Using VASP 6.6.1 with PBE, I determine which of 10 crystals of space group Pm-3m has a volume per atom of 16.5 Å³, to within 0.7 Å³, by calculating one candidate after another. For every candidate I already have the mean atomic mass:

| candidate | mean atomic mass (u) |
|---|---|
| Si2C3 | 18 |
| TaH4 | 37 |
| Sn3C2 | 76 |
| CdCu3Mo | 80 |
| TaRh3Si | 104 |
| Os3H8 | 53 |
| Li3TiO3 | 17 |
| Sn3SbSe | 111 |
| Hf3PtBi | 188 |
| Si6N | 26 |

Earlier results for crystals of space group Pm-3m show that those with a higher mean atomic mass mostly have a larger volume per atom. I use this to guide the choice of the next candidate. For the first candidate, Hf3PtBi, the result is 26.4 Å³. With the result above the target, I go to a lower mean atomic mass and calculate Sn3SbSe (111 u). It gives 37.0 Å³. The result for Sn3SbSe moved away from the target, against the rule of thumb. The mean atomic mass is clearly not all that counts. I continue the search. With the result above the target, I go to a lower mean atomic mass and calculate Li3TiO3 (17 u). It gives 9.5 Å³. A straight line through the last two results puts the target at a mean atomic mass of about 41 u. Among the remaining candidates, TaH4 comes nearest (37 u). It gives 6.0 Å³. For TaH4, the value went the wrong way, contrary to the rule of thumb, so the mean atomic mass does not decide everything. I go on. With the result below the target, I go to a higher mean atomic mass and calculate TaRh3Si (104 u). It gives 16.6 Å³. With this crystal the target is met, and I end the search after five runs.